To pin down the biaxial strain in the (100) plane at which AlGaInSb3 (Imm2) had an in-plane stress of 1.54 GPa, within 0.20 GPa, a series of PET-OMat-S runs was made in UPET. Only a fixed set of settings was available for the simulations: -2, -1, +1 and +2 %.

The first run, at +1 %, gave 0.85 GPa. The value so far was too low. Since more stretching needs more tensile stress, the next run used +2 %, which gave 1.66 GPa. This matched 1.54 GPa closely enough, and the search was complete. An interpolation between the runs put the exact value of 1.54 GPa at about +1.85 %.